Tuning the mean nearest-neighbour distance of Ga2BiAs (P3m1) by strain along [1-100] under uniaxial stress

For Ga2BiAs (P3m1), the strain along [1-100] under uniaxial stress giving a mean nearest-neighbour distance of 2.570 Å, within 0.001 Å, is located through PBE calculations in GPAW 26.7.0. Permitted settings for the runs are -2, -1, 0, +1 and +2 %. Intermediate values are not available.

The first run, at 0 %, gives 2.582 Å.

The value is too high. Since stretching a crystal usually moves its atoms apart, the next run uses −2 %, which gives 2.571 Å. That meets the target within the tolerance. The search stops here after two runs.